Matching a wanted effective electron mass within crystals that contain oxygen

The aim is to find which of 12 crystals that contain oxygen has an effective electron mass of 0.65 mₑ to within 0.03 mₑ. Candidates are taken one at a time and calculated with vdW-DF-cx in SIESTA.

Earlier calculations provide the band gap of every candidate, as summarized in the following table.

| candidate | structure | band gap (eV) |
|---|---|---|
| MgZn2O3 | Imm2 | 1.6 |
| LiNbSe2O7 | Cmcm | 2.3 |
| La3YI4O4 | I4mm | 3.3 |
| ZrHfPb2O6 | I4mm | 2.2 |
| ZrHf3O8 | I-42m | 4.3 |
| BaSrZr2O6 | Imm2 | 3.4 |
| TaPb2BiO6 | Pmm2 | 1.3 |
| BaTiO3 | cubic perovskite | 1.8 |
| ZnGa4CdO8 | F-43m | 1.9 |
| Li2WSnO6 | R3 | 2.5 |
| ZnO | P4_2/mnm | 1.0 |
| ScAlGaInO6 | R3 | 3.0 |

Among crystals that contain oxygen, a larger band gap mostly goes with a larger effective electron mass, according to earlier results. This guided which candidate to try next. The first candidate is ZnO, and its effective electron mass comes out as 0.17 mₑ. To bring the value up, we take ScAlGaInO6, which has a larger band gap (3.0 eV). This gives 0.32 mₑ. The result is below the target. We therefore pick ZrHf3O8, whose band gap is larger at 4.3 eV, and obtain 0.86 mₑ. The result is above the target. We therefore pick BaSrZr2O6, whose band gap is smaller at 3.4 eV, and obtain 0.64 mₑ. Since this crystal meets the target, we stop here.